Calculations with rigid-ion Morse in LAMMPS are used to find out at which biaxial strain in the (100) plane the density of MgZn4O5 (Cm) equals 5.220 g/cm³, within 0.008 g/cm³. Only the following settings are available for runs: -3.6, -2.4, -1.2 and 0 %.

A first calculation at 0 % yields 5.172 g/cm³. Our current result is too low. We know that stretching a crystal usually lowers its density, and this tells us to move to -1.2 %. There the value is 5.222 g/cm³. The result at -1.2 %, 5.222 g/cm³, is close enough to 5.220 g/cm³, and we stop after two runs. Between the runs, interpolation puts the exact target of 5.220 g/cm³ at about -1.15 %.